**Matching a wanted net spin moment per atom across crystals of space group Pmmm**

This workflow searches 10 crystals of space group Pmmm for one whose net spin moment per atom equals 1.127 μB to within 0.040 μB, calculating candidates one after another with WC in SIESTA. Structural relaxation was carried out earlier with PBE, and the relaxed structures served as input for these calculations.

The following table gives the density of states near the Fermi level of the candidates, taken from calculations made earlier.

<table>
<tr><th>candidate</th><th>DOS within 0.2 eV of the Fermi level (states/eV per atom)</th></tr>
<tr><td>MnNi2Pt</td><td>1.2</td></tr>
<tr><td>FeCoNiPd</td><td>0.8</td></tr>
<tr><td>Co2PdPt</td><td>1.3</td></tr>
<tr><td>FeNiPdPt</td><td>0.8</td></tr>
<tr><td>CoNi2Pt</td><td>1.2</td></tr>
<tr><td>MnRu3</td><td>1.1</td></tr>
<tr><td>FeNi2Pt</td><td>1.0</td></tr>
<tr><td>Fe2NiPt</td><td>0.6</td></tr>
<tr><td>MnNi3</td><td>1.2</td></tr>
<tr><td>FeCoNiRe</td><td>1.4</td></tr>
</table>

For crystals of space group Pmmm, a higher density of states near the Fermi level has mostly been found together with a smaller net spin moment per atom in earlier results. The search uses this to decide which candidate to calculate next.

Starting the search, MnNi3 is calculated first and gives 1.242 μB.

With the last result too high, Co2PdPt is chosen next for its higher density of states near the Fermi level of 1.3 states/eV per atom. Its calculation gives 1.146 μB.

This crystal satisfies the target within the tolerance, which ends the search after two runs.